Which of 9 crystals of space group P3m1 that contain phosphorus has an elastic constant C13 of 74 GPa, within 4 GPa? We calculate the elastic constant C13 with MACE-MPA-0 in MACE, one candidate at a time. Previous calculations provide the volume per atom of all candidates, and the following table summarizes them.

```
candidate    volume per atom (Å³)
CaCd2SbP                   26.243
MnWAsP                     14.212
FeMoAsP                    13.927
AlBiAsP                    26.932
GaInP2                     23.854
Ga3As2P                    22.678
Al3SbP2                    23.231
Al6Sb2As3P                 19.610
Al8Sb3As3P2                24.854
```

The choice of the next candidate follows a trend seen in earlier results for crystals of space group P3m1 that contain phosphorus: a larger volume per atom mostly comes with a lower elastic constant C13.

For FeMoAsP, our first candidate, the calculation yields 163 GPa. Since the result exceeds the target, the next candidate has a larger volume per atom. We take Al3SbP2 (23.231 Å³) and find 48 GPa. The last two results, joined by a straight line, point to a volume per atom of about 21.127 Å³. Of the candidates left, Al6Sb2As3P (19.610 Å³) comes closest, and its calculation returns 50 GPa. The value lies below the target. We therefore choose MnWAsP, with a smaller volume per atom of 14.212 Å³, and obtain 140 GPa. After four runs, the search ends without a match. The results so far, together with the rule that guides the search, place the wanted crystal at a volume per atom between 14.212 Å³ and 19.610 Å³, but none of the untried candidates falls in that range. The closest result belongs to Al6Sb2As3P, at 50 GPa.